This entry seeks the pressure at which Al5BP3N3 (Cm) has a density of 3.31 g/cm³. A deviation of 0.02 g/cm³ is accepted. The runs use LDA in CP2K. The permitted settings are 0, 3, 6 and 12 GPa. Runs at other settings are not possible.

The search starts at 0 GPa. The value there is 2.88 g/cm³. The result up to now is too low. The relevant fact is that pressure raises the density. This points toward 3 GPa. At 3 GPa the value is 2.95 g/cm³.

The last step fell short. Going on to 12 GPa gives 3.32 g/cm³. The tolerance is met. The search is complete after three runs.

Table of runs, in order of calculation:

```
pressure (GPa)  density (g/cm³)
0                          2.88
3                          2.95
12                         3.32
```